Pressure required for a target density in ZnPbSeS (P4/mmm)

The aim is to find the pressure at which ZnPbSeS (P4/mmm) has a density of 6.96 g/cm³, to within 0.03 g/cm³. Calculations were performed with SevenNet-l3i5 using SevenNet. The search is restricted to the computed settings, namely 0, 2, 4 and 6 GPa.

A first calculation at 0 GPa gives 6.73 g/cm³. As pressure raises the density, and the value obtained so far was too low, the search continued with 4 GPa. The result was 7.16 g/cm³. A straight line through the last two runs reaches the target at about 2.1 GPa. The nearest available setting is 2 GPa, which gives 6.96 g/cm³. This is within the tolerance, and the search ends here.

All of the runs described in this section appear in the table below, ordered as they were performed.

```
pressure (GPa)  density (g/cm³)
0                          6.73
4                          7.16
2                          6.96
```